Tuning the volume per atom of Al2GaAsP2 (P3m1) by biaxial strain in the (10-10) plane

The task is to find the biaxial strain in the (10-10) plane at which the volume per atom of Al2GaAsP2 (P3m1) reaches 22.0 Å³, within 0.1 Å³. This is determined by calculations with PET-OMAD-S in UPET 0.3.1. Calculations are available only at the following settings: -3, -1.5, 0, +1.5 and +3 %.

The search starts at 0 %, with a result of 21.1 Å³. The last value is too low. Because stretching a crystal usually gives it more volume, the search moves to +1.5 %. The result there is 21.6 Å³. A straight line through the last two runs reaches the target at about +2.7 %. The nearest available setting is +3 %, which gives 22.0 Å³. The deviation from the target is within the tolerance, which ends the search.